We want the strain along [11-20] under uniaxial stress at which MgTe (wurtzite) has a mean nearest-neighbour distance of 2.7837 Å, give or take 0.0008 Å. The runs below use PET-MAD-S 1.6 in UPET. The choice is limited to -3, -2, -1 and 0 %, so any answer has to be one of those.

A first calculation at 0 % comes out at 2.8006 Å.

The value so far is too high. Since stretching a crystal usually moves its atoms apart, the next setting to try is -1 %, and that gives 2.7941 Å.

A linear estimate from the last two runs says about -2.6 %. So the next run is at -3 %, the nearest available, giving 2.7840 Å.

That is within the tolerance, so the search stops here.

Here is the full list of runs, in the order I ran them:

```
strain (%)  mean nearest-neighbour distance (Å)
0                                        2.8006
-1                                       2.7941
-3                                       2.7840
```